Our aim is to find the strain along [001] under uniaxial stress at which AlP (zinc blende) has a birefringence of 0.009, within 0.001. To this end we carry out a series of LDA calculations in VASP 6.6.1. In answering this, we are restricted to the settings at which a run can be made, namely -0.75, 0, +0.75 and +1.5 %.

We begin at 0 %, where the calculation yields 0.000. Since the result is too low and one point does not reveal the direction, we try +1.5 % next and obtain 0.019. If we draw a straight line through the last two results, it meets the target at roughly +0.71 %. We therefore run at +0.75 %, the closest setting available, and obtain 0.009. The result therefore lies close enough to the target of 0.009, and we stop after three runs.